**Which biaxial strain in the (001) plane gives the target in-plane stress in TiMoN (I4_1md)**

Aim: find the biaxial strain in the (001) plane at which TiMoN (I4_1md) has an in-plane stress of −6.359 GPa, within 0.700 GPa. Method: PBE, run in VASP 6.6.1. Runs are possible only at -1.6, -0.8, +0.8 and +1.6 %.

Starting at +0.8 %, the value comes out at 3.307 GPa. The value so far is too high. Since more stretching needs more tensile stress, the next setting is −0.8 %, on the side this points to. It gives −3.123 GPa. A straight line through the two latest points meets the target at roughly −1.61 %. Next is −1.6 %, the nearest available, giving −6.815 GPa. That is within the tolerance, so the search ends here.

Table of runs, in order of calculation.

```
strain (%),in-plane stress (GPa)
0.8,3.307
-0.8,-3.123
-1.6,-6.815
```